Among 13 crystals that contain mercury, one is sought whose maximum zone-centre phonon frequency without LO shift is 917.2 cm⁻¹, within 10.0 cm⁻¹. Each candidate is calculated in turn, using MACE-MPA-0+D3(BJ) in MACE. The following table collects known values. It lists the volume per atom of each candidate, as found in earlier calculations.

| candidate | structure | volume per atom (Å³) |
|---|---|---|
| Hg2TeSe | P-4m2 | 32.5 |
| ZnCdHgTe3 | Cm | 32.8 |
| Mg3Zn2Hg3S8 | C2/m | 20.1 |
| ZnHgSe2 | P6_3mc | 26.0 |
| Cd3Hg2SeS4 | R3m | 26.3 |
| MgHgS2 | P3m1 | 24.2 |
| K2Hg2SbAs | P-6m2 | 31.1 |
| SrHgPBr | Pmm2 | 30.5 |
| HgSbS3 | P-1 | 25.2 |
| Cd4HgSe5 | Cm | 29.1 |
| Cu2HgSiSe4 | I-4 | 22.5 |
| HgSe | zinc blende | 29.7 |
| HgSiO3 | C2/m | 13.0 |

Among crystals that contain mercury, the volume per atom and the maximum zone-centre phonon frequency without LO shift mostly move in opposite directions. So a larger volume per atom points to a lower maximum zone-centre phonon frequency without LO shift. This guides the next choice. The first calculation is for ZnCdHgTe3. Its maximum zone-centre phonon frequency without LO shift is 174.6 cm⁻¹. This is too low. So the next candidate should have a smaller volume per atom. It is HgSiO3, with a volume per atom of 13.0 Å³. It gives 918.4 cm⁻¹. So this crystal meets the target of 917.2 cm⁻¹. The search stops.